The question is at which pressure the lattice parameter a of ZrHfGe2O8 (I-4) reaches 4.887 Å, within 0.003 Å. We answer it with PET-OMat-S calculations in UPET. Keep in mind that the calculations are available at 0, 2.5, 5 and 10 GPa and at no other settings.

Run 1 is at 10 GPa and yields 4.845 Å. The current value is too low, and pressure usually shortens the lattice parameters. This points to 2.5 GPa as the next setting. The run gives 4.888 Å. That meets the target within the tolerance, which ends the search after two runs. By interpolation between the runs, the value would hit 4.887 Å exactly at roughly 2.67 GPa.